Calculations with SevenNet-l3i5 in SevenNet 0.13.0 were used to establish the biaxial strain in the (001) plane at which Si11Sn (Cm) attained a volume per atom of 22.2 Å³, with a tolerance of 0.1 Å³. The grid of settings comprised -1.5, 0, +1.5 and +3 % only.

Starting at 0 %, we obtained 21.5 Å³. The run so far had given a value that was too low. The next setting, +1.5 %, was taken on the side indicated because stretching a crystal usually gives it more volume. It yielded 21.9 Å³.

According to a linear estimate based on the last two runs, the target lay at about +2.6 %. The next run was therefore made at +3 %, giving 22.2 Å³. This lay close enough to the target of 22.2 Å³, and the search stopped after three runs.

The table below lists the complete set of runs, ordered as they were carried out.

| strain (%) | volume per atom (Å³) |
|---|---|
| 0 | 21.5 |
| 1.5 | 21.9 |
| 3 | 22.2 |